At which strain along [11-20] under uniaxial stress does the uniaxial stress of AlGaIn2P4 (R3m) come to 2.369 GPa, within 0.200 GPa? We answer this with PET-MAD-S 1.6+D3(BJ) calculations in UPET. The settings we can compute are limited to -2.4, -1.2, +1.2 and +2.4 %.

At -2.4 %, the first run gives -2.471 GPa. With the value too low at this point, the physics helps: more stretching needs more tensile stress. Following that, the next setting is -1.2 %, which gave -1.201 GPa. From a straight line through the two latest points, the target should lie near +2.2 %. At +2.4 %, the nearest available setting, we get 2.272 GPa. That falls within the tolerance, which finishes the search after three runs.